For Mg2ZrO4 (Imma), the strain along [010] under uniaxial stress is varied until the calculated band gap equals 3.953 eV within 0.006 eV. All runs use PBEsol in VASP. Only the following settings can be evaluated: 0, +1, +2 and +3 %.

At 0 %, the initial run gives 3.865 eV.
The first run used the setting at one end of the available range, and its result was too low. Only settings on one side therefore remain, and the next run uses +2 %. It gives 3.951 eV.
This meets the tolerance, and the search is complete after two runs.